Which of these 11 crystals of space group P2/m has a formation energy of -0.29 eV/atom, within 0.05 eV/atom? I calculate the formation energy one candidate at a time, with PBEsol in GPAW. Each candidate with its known mean atomic mass:

| candidate | mean atomic mass (u) |
|---|---|
| SrCaHg4Bi4 | 176.6 |
| FeCoO2 | 36.7 |
| WMoTeO9 | 45.9 |
| CaScBiTe2Se2 | 101.0 |
| PdPtTe4 | 135.3 |
| NbVAs2Cl2 | 60.8 |
| MgAlSe2I | 67.2 |
| Si3SnO8 | 27.6 |
| MnGaSe2Br | 72.5 |
| SrCaCd4Bi4 | 141.3 |
| TaVSe5 | 89.5 |

My choice follows earlier results for crystals of space group P2/m, in which the formation energy is mostly higher where the mean atomic mass is higher. NbVAs2Cl2 comes first. It gives -0.65 eV/atom. Too low a result was obtained, and the next candidate, TaVSe5, was picked for its higher mean atomic mass of 89.5 u. Its result is -0.30 eV/atom. This is the crystal I was looking for.